## Searching crystals that contain phosphorus for a chosen band gap

This search goes through 12 crystals that contain phosphorus to find a band gap of 4.249 eV, within 0.200 eV. One candidate is calculated at a time, using PBE+D3 in CP2K. The known mean atomic masses of the candidates are listed below.

| candidate | structure | mean atomic mass (u) |
|---|---|---|
| Cu3SbP2Cl2 | Fmm2 | 56 |
| Ga6AsP5 | P3m1 | 54 |
| AlPO4 | I-4 | 20 |
| GaIn5Bi5P | Pmm2 | 143 |
| AlInP2 | P-4m2 | 51 |
| GaPO4 | P3_121 | 27 |
| AlTlAsP | P3m1 | 84 |
| In3As2P | P3m1 | 88 |
| Ca2P | R-3m | 37 |
| SrLiAl2InP4 | P-42m | 43 |
| GaInAsP | Pmc2_1 | 73 |
| Ga3AsP2 | Imm2 | 58 |

For crystals that contain phosphorus, earlier results show that the band gap is mostly smaller where the mean atomic mass is higher. This helps in choosing which candidate to try.

The search starts with Ga3AsP2, which gives 1.098 eV. Too low. The search moves to a lower mean atomic mass and takes AlPO4 (20 u). Its result is 5.843 eV. A straight line through the last two results reaches the target at a mean atomic mass near 33 u. Next is Ca2P, closest at 37 u, which gives 0.000 eV. Joining the last two results by a straight line suggests a mean atomic mass of about 25 u. GaPO4, at 27 u, is the nearest remaining candidate and gives 4.326 eV. The result meets the target value 4.249 eV. This crystal is the one sought, found after four runs.